## Finding the strain along [111] under uniaxial stress that gives ZnTe (zinc blende) a chosen band gap

At which strain along [111] under uniaxial stress does the band gap of ZnTe (zinc blende) reach 1.21 eV, within 0.01 eV? Calculations with PBE in FLEUR MaX-R8.1 answer this. Before these calculations, all structures had been relaxed with PBEsol. The choice is limited to 0, +1, +2 and +3 %, since runs are possible only there.

The search starts at 0 %, which gives 1.34 eV. At the first setting, which lies at one end of those available, the value is too high. It follows that the next candidate is +2 %. This run gives 1.22 eV. This is within the tolerance, so the search ends after two runs.